# A target effective hole mass sought within crystals that contain germanium

Which of 13 crystals that contain germanium has an effective hole mass of 0.39 mₑ, to within 0.06 mₑ? Candidates are calculated one after another with LDA in VASP. Earlier calculations provide the band gap for every candidate, as given in the following table.

```
candidate          band gap (eV)
Si5GeC6 (P3m1)              1.65
YNbSiGeS8 (I-4m2)           0.56
CsGe3P3 (Pmc2_1)            0.64
Ge5SnN8 (R-3m)              1.52
Ge5Te4S (Cm)                0.40
GeSnC6 (P-42m)              0.67
Si11Ge (Pmm2)               0.42
Zr2GeSnO8 (Immm)            1.84
Si9Ge3N16 (P1)              4.07
ZrTi2GeO8 (Cm)              2.51
GeSeS (P1)                  1.31
HfSi4GeN8 (Pm)              2.88
SiGeSn6O16 (Pmmm)           1.36
```

The search is guided by earlier results for crystals that contain germanium: in these, a larger band gap is mostly accompanied by a larger effective hole mass.

The search begins with Si9Ge3N16, for which the calculated effective hole mass is 1.43 mₑ.

With the value too high, ZrTi2GeO8 is chosen next for its smaller band gap of 2.51 eV. The calculation returns 2.32 mₑ.

For ZrTi2GeO8 the value moved in the wrong direction. This indicates that the band gap does not fully determine the result, and the search goes on. With the value too high, Ge5Te4S is chosen next for its smaller band gap of 0.40 eV. The calculation returns 0.06 mₑ.

Linear estimation from the two latest results points to a band gap near 0.71 eV. The remaining candidate closest to this is GeSnC6 (0.67 eV), for which the result is 0.42 mₑ.

The deviation from the target is within the tolerance, which identifies this crystal as the one sought.